## The minimum direct gap as a selection criterion for crystals that contain mercury

Out of 8 crystals that contain mercury we seek one whose minimum direct gap is 1.2 eV to within 0.1 eV, computing the minimum direct gap for one candidate at a time with G0W0@PBE in VASP 6.6.1. Structural relaxation was not part of these runs. It had been done before, with PBE+D3(BJ). For every candidate, the mean atomic mass is known in advance:

| candidate | structure | mean atomic mass (u) |
|---|---|---|
| HgO | Pnma | 108.29 |
| HgI2 | P4_2/nmc | 151.46 |
| HgF2 | rutile | 79.53 |
| HgPbSe2 | R3m | 141.43 |
| HgPbS2 | R3m | 117.98 |
| HgPbTeSe | P6_3mc | 153.59 |
| Hg3TeS2 | C2 | 132.25 |
| HgTe | P3_221 | 164.09 |

In earlier results for crystals that contain mercury, those with a higher mean atomic mass mostly had a smaller minimum direct gap. This trend is used to decide which candidate to try next.

Starting with HgO, the calculated minimum direct gap is 2.6 eV. The value is too high. We move to a higher mean atomic mass and take HgPbTeSe (153.59 u), which gives 0.9 eV. Assuming a linear relation through the last two results, the target corresponds to a mean atomic mass of about 145.60 u. The remaining candidate closest to this is HgPbSe2, with a mean atomic mass of 141.43 u, and it yields 1.0 eV. From the last two points, a straight line suggests a mean atomic mass of about 117.11 u. Among those left, HgPbS2 is closest at 117.98 u. Its result is 1.2 eV. That is within the tolerance, so this is the crystal the search was meant to find.